There are 10 crystals of three elements. We need one with a minimum direct gap of 0.70 eV within 0.09 eV. Each candidate is run separately with PBEsol in GPAW 26.7.0.

Earlier calculations give the volume per atom of each candidate:

| candidate | structure | volume per atom (Å³) |
|---|---|---|
| Na3SbS4 | I-43m | 22.4 |
| Ge5PbC6 | P3m1 | 12.9 |
| HfTiO4 | P4/nbm | 10.3 |
| LiAlS2 | Pmmm | 21.2 |
| NaBeBi | P6_3/mmc | 24.3 |
| AgBiTe2 | R3m | 35.8 |
| ZrTiO4 | Cmmm | 11.5 |
| ScIn2N3 | Cmc2_1 | 15.0 |
| CsInSe2 | I4/mcm | 32.2 |
| GaAl3N4 | P3m1 | 10.9 |

Earlier results on crystals of three elements are used here. In that group, the minimum direct gap is mostly smaller where the volume per atom is larger.

We start with CsInSe2. Result: 1.72 eV. Too high, so we look for a larger volume per atom. AgBiTe2 has 35.8 Å³. It gives 0.69 eV. This is the crystal in question, and the search is done.